# Screening crystals of space group R-3m for a target density

The aim of this numerical experiment is to find, among 11 crystals of space group R-3m, one whose density is 4.822 g/cm³ within 0.200 g/cm³. The density is calculated with r2SCAN in VASP, one candidate at a time. Already available for every candidate is the mean atomic mass, listed in the following table.

| candidate | mean atomic mass (u) |
|---|---|
| BiSb3 | 143.56 |
| NaN3 | 16.25 |
| Cs2O | 93.94 |
| LaMgPO | 52.55 |
| Ge2Sn3 | 100.28 |
| Ga4C3 | 44.99 |
| Y2Sc3N5 | 38.27 |
| LiIn | 60.88 |
| In2AsP | 83.88 |
| Mg2NCl | 24.52 |
| CdSnAs2 | 95.24 |

Since earlier results for crystals of space group R-3m show a higher density mostly accompanying a higher mean atomic mass, this relation serves as a guide in the search.

For Mg2NCl, with which the search opens, the result is 2.935 g/cm³. Because the last result is too low, we move to In2AsP, whose mean atomic mass of 83.88 u is higher. The calculation yields 6.370 g/cm³. By a straight line through the last two results, the target lies near a mean atomic mass of 57.13 u. LiIn comes closest among the rest (60.88 u) and gives 4.746 g/cm³. This crystal thus meets the target within the tolerance, which concludes the search after three runs.